To find the biaxial strain in the (001) plane at which the density of states near the Fermi level of WN (I4/mmm) comes to 0.447 states/eV per atom (within 0.010 states/eV per atom), I ran LAK calculations in VASP. The crystal structures had been relaxed with PBE before these calculations. Keep in mind that calculations could only be done for -1.2, 0, +1.2 and +2.4 %.

The first run, at 0 %, gives 0.373 states/eV per atom.

Since the value is too low and a single point gives no direction, I tried -1.2 % next, which gives 0.318 states/eV per atom.

Drawing a straight line through the last two points puts the target near +1.6 %. At +1.2 %, the closest setting available, the result is 0.444 states/eV per atom.

With that, the target is met within tolerance and no further runs are needed.